I searched 8 crystals of three elements for an effective hole mass of 0.508 mₑ within 0.050 mₑ. The effective hole mass of each candidate was computed individually with PW91 in Elk. The crystal structures were relaxed beforehand with a different method, PBEsol. The minimum direct gap of each candidate is known from earlier calculations and is listed in the following table.

<table>
<tr><th>candidate</th><th>minimum direct gap (eV)</th></tr>
<tr><td>BaClF (P4/nmm)</td><td>5.39</td></tr>
<tr><td>LaScO3 (P3m1)</td><td>3.83</td></tr>
<tr><td>TiNiGe (half-Heusler)</td><td>1.38</td></tr>
<tr><td>PbTiO3 (P4mm)</td><td>2.23</td></tr>
<tr><td>SiSn3C4 (P-43m)</td><td>1.78</td></tr>
<tr><td>Al2SbAs (P3m1)</td><td>0.33</td></tr>
<tr><td>GaAlP2 (P3m1)</td><td>1.62</td></tr>
<tr><td>TiNiSi (half-Heusler)</td><td>1.30</td></tr>
</table>

Earlier results for crystals of three elements show that those with a larger minimum direct gap mostly have a larger effective hole mass, and I used this to guide the choice.

A first calculation for BaClF gave 1.476 mₑ. This is too high, so I turned to a crystal with a smaller minimum direct gap: PbTiO3, whose minimum direct gap is 2.23 eV. It gave 0.481 mₑ. With this result inside the tolerance, this crystal is the one sought, found after two runs.